The aim here is to find the strain along [100] under uniaxial stress that gives Ni2Pd3PtSi3 (Amm2) a volume per atom of 13.45 Å³ within 0.01 Å³. All calculations were done with PET-OMat-S in UPET 0.3.1. Only 0, +1, +2 and +3 % can be used as settings.

The first run, at +1 %, gives 13.47 Å³.

The value so far is too high. Since stretching a crystal usually gives it more volume, I moved to 0 %, which gave 13.45 Å³. The value is within the tolerance, so the search was complete after two runs.